**Finding the biaxial strain in the (0001) plane at which InAg2AuPd (R3m) reaches a given mean nearest-neighbour distance**

At which biaxial strain in the (0001) plane would the mean nearest-neighbour distance of InAg2AuPd (R3m) come to 2.8326 Å, within 0.0010 Å? This was determined by r2SCAN calculations in VASP 6.6.1. The set of settings at which runs could be made was restricted to -3.6, -2.4, -1.2 and 0 %.

The search began at -1.2 %, which gave 2.8246 Å.

The value was below the target. Since one run gave no direction, a second run followed at 0 %, giving 2.8151 Å.

From the last two runs, a linear estimate placed the target near -2.2 %. The nearest available setting, -2.4 %, gave 2.8330 Å.

This value was accepted as within the tolerance, which ended the search.